At which biaxial strain in the (001) plane does MnCo2Si (Heusler) attain an in-plane stress of -8.2 GPa, within 0.8 GPa? The question was addressed by a series of r2SCAN calculations in the unnamed code. Of all conceivable settings, runs are possible only at -2.4, -1.2, +1.2 and +2.4 %.

The first run, at -1.2 %, gave -4.4 GPa. Because more stretching needs more tensile stress, a result that is too high indicates on which side the next setting lies. -2.4 % was therefore run, giving -8.7 GPa. This lies within the tolerance, and the search was completed.